We seek the pressure at which KF (rock salt) has an elastic constant C44 of 7.57 GPa, to within 0.50 GPa, and we use PBEsol in VASP 6.6.1 to find it. The calculations cover only the settings 0, 5, 10 and 15 GPa.

We start the search at 5 GPa, which gives 10.73 GPa. The value exceeds the target, and one point alone gives no direction. We therefore run at 10 GPa and find 7.46 GPa. This meets the target 7.57 GPa within the tolerance and ends the search after two runs. Interpolation places the setting for exactly 7.57 GPa at about 9.83 GPa.